The question now is at which biaxial strain in the (001) plane the minimum direct gap of GaAlSb2 (P-4m2) reaches 0.400 eV, to within 0.007 eV. I answer it with PBE calculations in VASP 6.6.1. The runs I have available cover -3, -2, -1 and 0 % and nothing in between.

To start, I take 0 % and get 0.347 eV. My first run used a setting at one end of the range, and the value came out too low. That leaves settings on one side only, so I try −1 % next, which gives 0.387 eV. That moved in the right direction, though not far enough. The next run is at −3 %, further on, and gives 0.456 eV. One result at −3 % and one at −1 % enclose the target. The run at −2 %, between the two, gives 0.424 eV. I cannot reach 0.400 eV with the settings available. The neighbours −2 % and −1 % bracket it without either being within the tolerance. My best choice is −1 %, with 0.387 eV, and a straight line between the two results suggests about −1.4 %.